This record addresses the following question: at which biaxial strain in the (11-20) plane does the density of CaMgO2 (R-3m) reach 3.57 g/cm³, within 0.01 g/cm³? The answer is determined by calculations with PBEsol in VASP. The search is restricted to the computed settings, namely -2, -1, 0, +1 and +2 %.

At 0 %, the initial calculation yields 3.50 g/cm³. As stretching a crystal usually lowers its density, and the value obtained so far was too low, the search continued with -1 %. The result was 3.55 g/cm³. Continuing in the same direction, the calculation at -2 % gives 3.60 g/cm³. The closest result, 3.55 g/cm³, was obtained with -1 %, but it is not within the tolerance. Neither is the result of the neighbouring setting. The two settings, -2 % and -1 %, give values on either side of 3.57 g/cm³, and a linear estimate places the target at approximately -1.4 %.

The table below summarises the runs described above, listed in the sequence in which they were made.

```
strain (%)  density (g/cm³)
0                      3.50
-1                     3.55
-2                     3.60
```